Among 11 point defects in crystals that contain tantalum, a crystal with a change in volume per atom of −0.98 %, within 0.20 %, was sought by calculating the change in volume per atom of one candidate after another with PBE+D3(BJ) in GPAW. Earlier calculations give the distance to the site's neighbours for each candidate, as shown below.

```
candidate   crystal structure                                            defect  mean distance to neighbours (Å)
Ta2Mo2TeS7                 Cm                                          14.3% As                            2.668
Ta2CS2                   R-3m                        Bi-doped, cell of 35 atoms                            2.982
TaVSe4                  P-6m2  25% Sb, −0.8% biaxial strain in the (0001) plane                            2.831
TaSnSe4                 P-3m1                                          16.7% Nb                            2.635
TaSe2                  P6_3mc                         P-doped, cell of 36 atoms                            2.462
TaMoSe2S2               P-6m2                                            25% Sb                            2.747
TaNbSeS3                 P3m1                        Sb-doped, cell of 24 atoms                            2.626
TaInSe2S2                  Pm                        Sn-doped, cell of 24 atoms                            2.643
Ta3NbSe8                P-6m2                                           12.5% I                            2.809
TaNbTe2Se2              P-6m2                                            25% In                            2.762
TaNbS4               P6_3/mmc                                          12.5% As                            2.677
```

The choice was guided by earlier results for point defects in crystals that contain tantalum, in which a larger distance to the site's neighbours usually accompanied a larger change in volume per atom.

The initial candidate, TaSnSe4 with 16.7% Nb, has a calculated change in volume per atom of −0.22 %. Too high a value calls for a smaller distance to the site's neighbours, so Sb-doped TaNbSeS3, with 2.626 Å, follows and gives 2.93 %. The result for Sb-doped TaNbSeS3 moved away from the target, contrary to the rule of thumb, which shows that the distance to the site's neighbours is not the only factor. As the value is above the target, P-doped TaSe2 is chosen next for its smaller distance to the site's neighbours of 2.462 Å, and it gives −0.94 %. This crystal is therefore the one that was sought, and the search ended there.